Target elastic constant C44 among crystals of space group P4/mmm that contain lead

The search covers 12 crystals of space group P4/mmm that contain lead and looks for an elastic constant C44 of 15 GPa within 2 GPa. Each candidate is calculated in turn with PET-OMAD-S in UPET 0.3.1. Each candidate's volume per atom, as obtained in earlier calculations, is given here.

```
candidate,volume per atom (Å³)
NaPb,27.38
Cs2SnPbBrCl5,35.21
CdPbSe2,25.50
PtPbTeSe,23.88
Li2PbPN,15.21
InAg6Pb,18.53
Pb2SeS,27.11
Y6AlPbC2,22.79
CaPbS2,24.24
Y6GaPbC2,22.55
Y6InPbC2,22.99
Cs2SnPbCl6,34.47
```

Earlier results for crystals of space group P4/mmm that contain lead indicate that those with a larger volume per atom mostly have a lower elastic constant C44, and the search uses this.

Starting with Y6InPbC2, the result is 61 GPa. The result lies above the target, so the search moves to a larger volume per atom. Cs2SnPbCl6, at 34.47 Å³, gives 5 GPa. Next, with a smaller volume per atom: NaPb (27.38 Å³), giving 15 GPa. NaPb gives 15 GPa, which meets the target of 15 GPa. The search took three runs.